Problem: determine the biaxial strain in the (100) plane that gives GaNi5P (P4/mmm) a strain normal to the plane of 1.6 % ± 0.2 %. Method: PET-OMat-S, as run in UPET. Only the settings -1.6, -0.8, +0.8 and +1.6 % can be computed.

The search starts at +0.8 %. The result there is -0.9 %. So far the value is too low. It is known that a crystal that is stretched in a plane usually gets thinner across it. The search therefore moves to -1.6 %, with the result 1.7 %. This agrees with the target of 1.6 % to within the tolerance, which ends the search after two runs. If the runs are interpolated, the setting that gives exactly 1.6 % is about -1.508 %.